## Crystals that contain lithium: looking for a suitable shear modulus

To find a crystal with a shear modulus of 11.6 GPa (within 1.0 GPa) among 13 crystals that contain lithium, I ran PET-OMat-S calculations in UPET 0.3.1, one candidate after another. From earlier calculations, the volume per atom of each candidate is as follows:

<table>
<tr><th>candidate</th><th>volume per atom (Å³)</th></tr>
<tr><td>Ba2SrCaLi4Bi4 (C2/m)</td><td>30.8</td></tr>
<tr><td>Li4In2CoPd (R3m)</td><td>15.6</td></tr>
<tr><td>Li2AlGa2Sn (Cm)</td><td>19.8</td></tr>
<tr><td>NaLi2AgSe2 (P-4m2)</td><td>21.6</td></tr>
<tr><td>LiBi (P4/mmm)</td><td>24.2</td></tr>
<tr><td>Li2TaSbO6 (R3)</td><td>10.7</td></tr>
<tr><td>CsLiAu2S2 (C2/m)</td><td>32.6</td></tr>
<tr><td>RbLi4La (P6/mmm)</td><td>35.9</td></tr>
<tr><td>Li2NbVO6 (R3)</td><td>10.4</td></tr>
<tr><td>NaLiTaO2 (P3m1)</td><td>12.8</td></tr>
<tr><td>NaLiGaH2 (I4mm)</td><td>13.0</td></tr>
<tr><td>LiTl2Bi3Se6 (C2/m)</td><td>28.9</td></tr>
<tr><td>LiZnAsO4 (I-4)</td><td>13.4</td></tr>
</table>

I chose candidates with one trend in mind: in earlier results for crystals that contain lithium, those with a larger volume per atom tend to have a lower shear modulus.

1. The first candidate was LiZnAsO4, with a shear modulus of 22.8 GPa.
2. Being above the target, this pointed towards a larger volume per atom, so I took Li4In2CoPd next, with a volume per atom of 15.6 Å³, and got 22.6 GPa.
3. Since the result is above the target, I picked Li2AlGa2Sn, whose volume per atom is larger, at 19.8 Å³. It came out at 17.8 GPa.
4. A linear estimate based on the last two runs points to a volume per atom of about 25.2 Å³, so I took LiBi, whose volume per atom of 24.2 Å³ is the nearest remaining. It gave 8.0 GPa.
5. Fitting a straight line to the last two results gives a volume per atom of 22.6 Å³ or so for the target. Among the rest, NaLi2AgSe2 is closest at 21.6 Å³, and its value came to 11.6 GPa.

This crystal fits the target, so no further candidates needed checking.